For 12 germanium vacancies in crystals that contain germanium, the defect formation energy is calculated with PET-OMat-S in UPET, candidate by candidate, until one reaches 3.4 eV within 0.3 eV.

The table below collects the outward shift of the neighbours of all candidates, as obtained in earlier calculations.

| candidate | crystal structure | defect | mean outward shift of neighbours (Å) |
|---|---|---|---|
| Si2GeSnC2 | P3m1 | Ge vacancy (site 1 of 2), cell of 47 atoms | -0.450 |
| Si5Ge3Sn4 | Cm | Ge vacancy (next to 3 Si and 1 Sn), cell of 35 atoms | -0.666 |
| SiGe5 | C222_1 | Ge vacancy (site 2 of 4), cell of 23 atoms | -0.211 |
| LaCu2Ge2 | I4/mmm | Ge vacancy, cell of 24 atoms | -0.154 |
| Si2Ge3SnN8 | Imm2 | Ge vacancy (6-fold site), cell of 27 atoms | 0.147 |
| Ge4SN4O | Cm | Ge vacancy (4-fold site), cell of 29 atoms | 0.090 |
| K2GeAs2 | Ibam | Ge vacancy, cell of 29 atoms | 0.168 |
| Si3Ge2 | Imm2 | Ge vacancy (next to 4 Ge), cell of 29 atoms | -0.284 |
| Si2GeN4 | P2_1/m | Ge vacancy, cell of 27 atoms | 0.084 |
| Si3GeC2 | Cmc2_1 | Ge vacancy, cell of 23 atoms | -0.217 |
| Si5Ge3 | Cmm2 | Ge vacancy (next to 1 Ge and 3 Si), cell of 31 atoms | -0.370 |
| Ti4Pt4SiGe3 | Amm2 | Ge vacancy (site 2 of 2), cell of 23 atoms | 0.022 |

Among germanium vacancies in crystals that contain germanium, a larger outward shift of the neighbours mostly goes with a higher defect formation energy, according to earlier results. This guides the choice of candidates.

The first candidate is the Ge vacancy in Si2Ge3SnN8, with a defect formation energy of 7.0 eV.

The result is too high, so the next candidate has a smaller outward shift of the neighbours: the Ge vacancy in LaCu2Ge2, with -0.154 Å. It gives 1.9 eV.

The last two results define a straight line that meets the target at an outward shift of the neighbours of about -0.065 Å. The nearest remaining candidate, the Ge vacancy in Ti4Pt4SiGe3 at 0.022 Å, yields 3.5 eV.

With this value inside the tolerance, the crystal is the one sought, and the workflow finishes after three runs.